We search for the biaxial strain in the (10-10) plane at which the mean nearest-neighbour distance of Ge3C (P3m1) reaches 2.147 Å within 0.001 Å, using PET-OMAD-S calculations in UPET 0.3.1. The available settings are limited to -1.2, 0, +1.2 and +2.4 %.

We start at 0 % and obtain 2.138 Å. We know that stretching a crystal usually moves its atoms apart. As the present value is too low, the search continues with +1.2 % and obtains 2.146 Å. This value is within the tolerance, which ends the search.